**TaSi2 (P6_222): adjusting biaxial strain in the plane normal to [001] to obtain a required pressure**

The aim is to find the biaxial strain in the plane normal to [001] at which TaSi2 (P6_222) attains a pressure of 5.6 GPa (tolerance 0.8 GPa). Calculations with r2SCAN in the unnamed code are used to answer this. The runs were restricted to -3.38, -1.75, +1.59 and +2.28 %, and no other settings can be evaluated.

Starting at +1.59 %, the value obtained is -4.1 GPa.

At this stage the result is too low. It is known that stretching a crystal lowers the pressure in it. The search therefore moves to -1.75 %, where the value is 5.4 GPa.

At -1.75 %, the result of 5.4 GPa lies within the tolerance, and the search ends after two runs.